Finding the pressure that gives KNaO (half-Heusler) the density I want

Which pressure brings the density of KNaO (half-Heusler) to 2.762 g/cm³, within 0.040 g/cm³, can be answered with PBEsol calculations in GPAW 26.7.0, and that is what was done here. The choice is restricted to 0, 5, 10, 15 and 20 GPa, since those are the only settings at which runs can be made.

At 0 GPa, the first result is 2.402 g/cm³. The value so far is too low, and since pressure raises the density, the next setting to try is 5 GPa, which gives 2.670 g/cm³. Since the value moved the right way but fell short, 10 GPa comes next and gives 2.875 g/cm³. Both 5 GPa and 10 GPa were run, and the target of 2.762 g/cm³ sits between their results, but neither is close enough to count. Of the two, 5 GPa is closer at 2.670 g/cm³. Drawing a straight line between the two results gives an estimate of about 7.2 GPa.

Putting the runs together in the order they were made gives the following table.

| pressure (GPa) | density (g/cm³) |
|---|---|
| 0 | 2.402 |
| 5 | 2.670 |
| 10 | 2.875 |